### Maximum atomic spin moment of Fe2PdIr (P4/mmm) as a function of biaxial strain in the (001) plane

Runs with PBE in SIESTA are used to find the biaxial strain in the (001) plane at which Fe2PdIr (P4/mmm) reaches a maximum atomic spin moment of 2.95 μB. A deviation of up to 0.01 μB is accepted. The runs are limited to -1.6, -0.8, 0, +0.8 and +1.6 %.

First run: at 0 %, the value is 2.90 μB. The value is too low. With one point the direction is unclear. At +0.8 %, the second run gives 2.93 μB. A linear estimate from the last two runs points to about +1.33 %. We run at +1.6 %, the closest setting available. The result is 2.96 μB. The result lies within the tolerance. No further runs are needed.

The table below lists all runs in the order they were made.

```
strain (%)  max. spin moment of an atom (μB)
0                                       2.90
0.8                                     2.93
1.6                                     2.96
```